**Screening crystals that contain oxygen for a chosen bulk modulus**

The question is which of 9 crystals that contain oxygen has a bulk modulus of 175.66 GPa, within 5.00 GPa. The bulk modulus is calculated for one candidate at a time with MACE-MPA-0+D3(BJ) in MACE. For each candidate, the formation energy is known from previous calculations and is shown below.

| candidate | formation energy (eV/atom) |
|---|---|
| ScInCdO4 (R3m) | -2.27 |
| NaLaAu4O8 (I-4) | -1.12 |
| KBH8O7 (P-1) | -1.43 |
| Mg2ZnCdO4 (Amm2) | -2.05 |
| BaSrTiSnO6 (I-4) | -2.91 |
| Ba2BiSbO6 (Fm-3m) | -2.29 |
| ScAl3O6 (Cm) | -3.12 |
| Sr6SnPbO2 (P4/mmm) | -1.64 |
| GaBi3O6 (R3) | -1.53 |

For crystals that contain oxygen, earlier results show that the bulk modulus is mostly lower where the formation energy is higher, so the search follows that trend.

For the first candidate, GaBi3O6, the calculated bulk modulus is 91.05 GPa.

As the result lies below the target, the search continues with BaSrTiSnO6, where the formation energy is lower at -2.91 eV/atom, and obtains 160.09 GPa.

Being too low, this calls for a candidate with a formation energy that is lower. ScAl3O6, at -3.12 eV/atom, gives 184.46 GPa.

Going by the results so far and the rule that guided the search, the crystal we want should have a formation energy somewhere between -3.12 eV/atom and -2.91 eV/atom, but none of the candidates still untried falls in that range. The closest result came from ScAl3O6, at 184.46 GPa, so this is where the search ends after three runs.